# Tuning the uniaxial stress of BaTiO3 (P6_3/mmc) by varying the strain along [1-100] under uniaxial stress

For BaTiO3 (P6_3/mmc), which strain along [1-100] under uniaxial stress gives a uniaxial stress of -3.2 GPa, to within 0.4 GPa? Calculations with rigid-ion Morse, run in LAMMPS, will tell us. Calculations can only be run at the following settings: -2, -1, +1 and +2 %.

We start at +1 %, which gives 1.9 GPa. At this stage the value is too high. We know that more stretching needs more tensile stress, so we move to -2 % and obtain -4.2 GPa. With the target bracketed by the runs at -2 % and +1 %, the next choice is -1 %. This gives -2.0 GPa. Between -2 % and -1 % the result passes through -3.2 GPa, but neither setting gives a value within the tolerance. The nearer one is -2 %, with -4.2 GPa. On a straight line between the two results, the target would sit at approximately -1.5 %.